My aim was a crystal with a minimum optical phonon frequency of 227.1 cm⁻¹, within 5.0 cm⁻¹, chosen from 10 crystals with the half-Heusler structure. I calculated each candidate's minimum optical phonon frequency in turn with PET-OMAD-S in UPET.

Before choosing, it helps to look at the mean nearest-neighbour distance of the candidates, which earlier calculations have already supplied. The table below gathers them.

```
candidate  mean nearest-neighbour distance (Å)
ZrPdSi                                    2.61
ZrNiSn                                    2.63
TiInAu                                    2.71
CaClF                                     2.65
TiRhSb                                    2.63
SrClF                                     2.79
BaClF                                     2.95
ZrRuSb                                    2.71
ScNiSb                                    2.61
PbClF                                     2.81
```

Earlier results for crystals with the half-Heusler structure show that those with a larger mean nearest-neighbour distance mostly have a lower minimum optical phonon frequency, and I used this to guide my choice.

First up is ZrNiSn, with a minimum optical phonon frequency of 196.9 cm⁻¹. That is too low, so next comes a crystal with a smaller mean nearest-neighbour distance: ZrPdSi, with 2.61 Å. It gives 225.0 cm⁻¹. So this is the crystal the search was meant to find.